Finding the biaxial strain in the (0001) plane at which SiSn (P-6m2) attains a chosen volume per atom

I sought the biaxial strain in the (0001) plane at which the volume per atom of SiSn (P-6m2) reaches 26.96 Å³ within 0.05 Å³, using GFN1-xTB calculations in tblite. Calculations can be carried out only at the following settings: -2.4, -1.6, -0.8 and 0 %.

I began at 0 % and obtained 27.26 Å³. Given that stretching a crystal usually gives it more volume, and that the value so far was too high, the appropriate next setting was -1.6 %. At this setting I found 26.82 Å³. The last two runs, joined by a straight line, point to about -1.09 %. At -0.8 %, the closest available setting, I obtained 27.06 Å³. No available setting reached the target. The neighbouring settings -1.6 % and -0.8 % gave results on either side of 26.96 Å³, but neither fell within the tolerance. The closer of the two was -0.8 %, with 27.06 Å³, and a linear interpolation between them places the target at about -1.13 %.

The table below lists all the runs described above in the order in which I carried them out.

| strain (%) | volume per atom (Å³) |
|---|---|
| 0 | 27.26 |
| -1.6 | 26.82 |
| -0.8 | 27.06 |